## Finding the pressure at which Sr2MoO4 (I4/mmm) attains a target lattice parameter c

The question here is at which pressure the lattice parameter c of Sr2MoO4 (I4/mmm) reaches 12.549 Å, within 0.009 Å. I answered it with LDA calculations in SIESTA. I could run the calculations only at the following settings: 0, 2, 4 and 6 GPa.

I began at 4 GPa, which gave 12.602 Å. The last result was too high, and because pressure usually shortens the lattice parameters, the following run used 6 GPa. It returned 12.547 Å. Since this value lies within the tolerance, no further runs were needed, and the search took two runs in total.